**Searching crystals that contain tin for a target elastic constant C11**

The goal is to find, among 9 crystals that contain tin, one with an elastic constant C11 of 221 GPa ± 8 GPa. Each candidate is calculated with PW91 in VASP.

The table lists the volume per atom of each candidate, taken from earlier calculations.

\begin{tabular}{lrr}
\hline
candidate & structure & volume per atom (Å³) \\
\hline
GeSn & zinc blende & 30.15 \\
SrCaSn2O6 & Fm-3m & 13.67 \\
TiNiSn & half-Heusler & 17.58 \\
SiSn5 & P-3m1 & 33.89 \\
SrSn2PbO6 & Fm-3m & 13.92 \\
Si6GeSn & R3m & 22.56 \\
SnPbTe2 & P4/mmm & 34.17 \\
SiSn2Pb & P-4m2 & 33.81 \\
Si7Ge8Sn & P-4m2 & 23.00 \\
\hline
\end{tabular}

For crystals that contain tin, earlier results link a larger volume per atom to a lower elastic constant C11 in most cases. This trend guides which candidate is tried next.

The first candidate is GeSn, with an elastic constant C11 of 74 GPa.

The result is below the target. We move to a smaller volume per atom and try SrSn2PbO6 (13.92 Å³), which gives 280 GPa.

A straight line through the two latest results suggests a volume per atom of about 18.57 Å³. The next run is for TiNiSn, at 17.58 Å³, and gives 218 GPa.

With this result, the sought crystal is found and the search is complete.